### Finding a target change in volume per atom among indium-doped crystals

Among 12 indium-doped crystals, one is sought with a change in volume per atom of 1.1 %, within 0.1 %. Since each change in volume per atom must be calculated with PBEsol in VASP 6.6.1, the candidates are taken one by one.

Earlier calculations give the distance to the site's neighbours for each candidate, as shown below.

```json
[
  {"candidate": "TiO2", "crystal structure": "Pnnm", "defect": "In-doped, −1.2% biaxial strain in the (100) plane, cell of 24 atoms", "mean distance to neighbours (Å)": 2.1095},
  {"candidate": "YZnGaO4", "crystal structure": "R3m", "defect": "In-doped, cell of 28 atoms", "mean distance to neighbours (Å)": 2.1353},
  {"candidate": "Cd6Te2SeS3", "crystal structure": "P3m1", "defect": "In-doped, cell of 36 atoms", "mean distance to neighbours (Å)": 2.6566},
  {"candidate": "Be3CdO4", "crystal structure": "Pm", "defect": "In-doped, cell of 32 atoms", "mean distance to neighbours (Å)": 2.1759},
  {"candidate": "Si4GeC3", "crystal structure": "Amm2", "defect": "In-doped, cell of 32 atoms", "mean distance to neighbours (Å)": 2.2668},
  {"candidate": "ZnAu2SnTe4", "crystal structure": "I-42m", "defect": "In-doped, cell of 32 atoms", "mean distance to neighbours (Å)": 2.8141},
  {"candidate": "Mg3CdF8", "crystal structure": "Cmcm", "defect": "In-doped, cell of 24 atoms", "mean distance to neighbours (Å)": 2.1917},
  {"candidate": "Mo5SiB2", "crystal structure": "I4/mcm", "defect": "In-doped, cell of 32 atoms", "mean distance to neighbours (Å)": 2.6989},
  {"candidate": "CuAu2", "crystal structure": "P-3m1", "defect": "In-doped, cell of 27 atoms", "mean distance to neighbours (Å)": 2.8305},
  {"candidate": "MgSe2O5", "crystal structure": "Pbcn", "defect": "In-doped, cell of 32 atoms", "mean distance to neighbours (Å)": 2.0521},
  {"candidate": "GeSn3O8", "crystal structure": "P2/m", "defect": "In-doped, cell of 24 atoms", "mean distance to neighbours (Å)": 2.1305},
  {"candidate": "Sc5AlN6", "crystal structure": "C2/m", "defect": "In-doped, cell of 24 atoms", "mean distance to neighbours (Å)": 2.2769}
]
```

The choice is guided by earlier results for indium-doped crystals, which show that those with a larger distance to the site's neighbours mostly have a smaller change in volume per atom. The first candidate is In-doped ZnAu2SnTe4, and its change in volume per atom comes out as -0.4 %. Too low. We move to a smaller distance to the site's neighbours and take In-doped Cd6Te2SeS3, whose distance to the site's neighbours is 2.6566 Å. The result is 0.8 %. This is too low, so a crystal with a smaller distance to the site's neighbours is chosen next: In-doped Sc5AlN6, with a distance to the site's neighbours of 2.2769 Å. It gives 1.1 %. Since this is within the tolerance, this crystal is the one that was looked for.